## Which pressure brings the mean nearest-neighbour distance of TaC (rock salt) to its target value

At what pressure does the mean nearest-neighbour distance of TaC (rock salt) come to 2.1892 Å, within 0.0020 Å? To answer this, we ran calculations with PBEsol in the unnamed plane-wave code at a sequence of settings. The set of settings we were able to run comprises 0, 4, 8, 12 and 16 GPa and nothing else.

Our starting point was 0 GPa, where the calculation gave 2.2200 Å.

Since pressure usually brings the atoms closer together, and the value found so far was too high, the search shifted to 4 GPa, where the result was 2.2116 Å.

A linear estimate from the latest two points places the target at roughly 14.7 GPa, and the run at the nearest setting, 16 GPa, returned 2.1888 Å.

The result matches the target of 2.1892 Å within the tolerance, and with three runs made the search was finished.

For reference, every run mentioned above is collected in the following table in the order it was carried out.

```
pressure (GPa),mean nearest-neighbour distance (Å)
0,2.2200
4,2.2116
16,2.1888
```